The question addressed is which of 10 crystals that contain sodium has a minimum direct gap of 3.554 eV, within 0.100 eV. The minimum direct gap is calculated one candidate at a time with HSE03 in VASP. The crystal structures had been relaxed with PBEsol before these calculations were made.

The table below lists the known mean atomic mass of each candidate.

```
candidate  structure  mean atomic mass (u)
KNa4AgSb2       R-3m                  60.3
KNa2Sb       Heusler                  51.7
K2NaAlF6       Fm-3m                  24.2
Cs2NaAlH6      Fm-3m                  32.2
Na2S            Pnma                  26.0
KNa4CuSb2       R-3m                  54.8
Na2S        P6_3/mmc                  26.0
Na2Sr2CS         P-6                  44.2
NaCoO2          R-3m                  28.5
Na3SbSe4       I-43m                  63.3
```

Among crystals that contain sodium, a higher mean atomic mass has mostly been found together with a smaller minimum direct gap in earlier results. The choice of the next candidate is guided by this.

A first calculation was made for NaCoO2, giving 3.928 eV. That is too high, so the next candidate should have a higher mean atomic mass: Cs2NaAlH6, with a mean atomic mass of 32.2 u. It gives 3.563 eV. The result matches the target, 3.554 eV, and this crystal is accepted. The search is completed after two runs.